The aim here is to find the biaxial strain in the (10-10) plane at which Ta2NbN3 (P-6) has a density of 12.08 g/cm³, give or take 0.03 g/cm³, using calculations with PBEsol in Quantum ESPRESSO 7.5. Only certain settings are open to the calculations here, namely -2, -1, 0, +1 and +2 %.

A first calculation at 0 % comes out at 12.24 g/cm³.

Because stretching a crystal usually lowers its density, a value that is too high points towards +1 %. Running that setting yields 12.09 g/cm³. That is within the tolerance, so the search stops here.